Target: a density of 12.433 g/cm³ for Rh (fcc), within 0.020 g/cm³. The setting varied is biaxial strain in the (001) plane, and each run is carried out with PBE in VASP. Calculations can be carried out only at -1.5, -0.75, 0, +0.75 and +1.5 %, so any answer is restricted to these settings.

The search begins with a run at 0 %. The result is 12.216 g/cm³. Because stretching a crystal usually lowers its density and the current value is too low, the workflow selects -0.75 % as the next setting. It returns 12.318 g/cm³. The last two runs, joined by a straight line, point to about -1.60 %. Running at the nearest available setting, -1.5 %, gives 12.420 g/cm³. With this value inside the tolerance, the workflow finishes.